For ReO3 (ReO3 type), the pressure is varied until the density comes within 0.03 g/cm³ of 7.43 g/cm³. All runs use PBEsol in VASP 6.6.1. The choice of setting is limited to 0, 5, 10 and 20 GPa.

The search starts at 0 GPa. The result there is 7.27 g/cm³.

A value that is too low calls for a change of setting. It is known that pressure raises the density. This points to 10 GPa. With 10 GPa, the value is 7.54 g/cm³.

By a straight line through the last two results, the target lies at about 5.9 GPa. 5 GPa is the nearest setting that can be used. It gives 7.41 g/cm³.

The result meets the target within the tolerance. No further runs are needed.